Question: which of 8 crystals of space group R3m that contain sulfur has a band gap of 1.831 eV, within 0.080 eV? The band gap is calculated with HSE06@PBE in GPAW, one candidate at a time. Structures: relaxed first with r2SCAN, a separate method.

For each candidate the mean atomic mass is available in advance:

```
candidate   mean atomic mass (u)
MgZn4Hg3S8                    72
RbS3Cl                        43
Cs2CdSeSO6                    53
Sn4Se3S5                      73
Na3SbSeS3                     46
GeSnTeS                       88
Mg3Zn4HgS8                    49
HfSn3Se4S4                    82
```

In crystals of space group R3m that contain sulfur, the band gap is mostly smaller where the mean atomic mass is higher. Earlier results show this, and we use it to choose. Start with GeSnTeS. Result: 0.663 eV. Too low. Next comes a crystal with a lower mean atomic mass, MgZn4Hg3S8 (72 u). Result: 1.814 eV. The tolerance is met, so this is the crystal we wanted.